To find a crystal with a maximum zone-centre phonon frequency without LO shift of 348.7 cm⁻¹, within 30.0 cm⁻¹, among 12 crystals of three elements, the candidates are calculated successively with PBEsol in GPAW.

The candidates, together with their bulk moduli from earlier calculations, are listed below.

| candidate | bulk modulus (GPa) |
|---|---|
| PdPtSe2 (P-3m1) | 136.8 |
| Ge2SnTe3 (P3m1) | 42.1 |
| TaNbGa6 (P4/mmm) | 143.3 |
| Ge3Te2Se (I4/mmm) | 59.6 |
| Al2CuIr (P-6m2) | 160.8 |
| Sc3InN4 (P4/mmm) | 200.0 |
| AlInP2 (P-4m2) | 77.2 |
| TaSbO5 (Pmc2_1) | 162.9 |
| Si2PbC3 (I-4m2) | 176.8 |
| NiCuSn (I4/mmm) | 140.4 |
| BaLiBi (P-6m2) | 28.9 |
| CsPbBr3 (cubic perovskite) | 21.7 |

In earlier results for crystals of three elements, the bulk modulus and the maximum zone-centre phonon frequency without LO shift mostly rise together, those with a higher bulk modulus having a higher maximum zone-centre phonon frequency without LO shift. This serves as a guide to the choice.

The search begins with Ge3Te2Se, whose maximum zone-centre phonon frequency without LO shift is calculated to be 123.0 cm⁻¹. To raise the result, the search moves to a higher bulk modulus, selecting PdPtSe2 (136.8 GPa). The value obtained is 179.3 cm⁻¹. Since the value falls short of the target, the next candidate should have a higher bulk modulus. The choice falls on Si2PbC3 (176.8 GPa), which gives 750.0 cm⁻¹. The last two results, joined by a straight line, point to a bulk modulus of about 148.7 GPa. This is best matched among the remaining candidates by TaNbGa6 (143.3 GPa), for which the value is 248.1 cm⁻¹. This result is too low, so a crystal with a higher bulk modulus is taken next: TaSbO5, with a bulk modulus of 162.9 GPa. It gives 970.7 cm⁻¹. This result is too high, so a crystal with a lower bulk modulus is taken next: Al2CuIr, with a bulk modulus of 160.8 GPa. It gives 351.0 cm⁻¹. The result matches the target of 348.7 cm⁻¹, so this crystal is the one sought.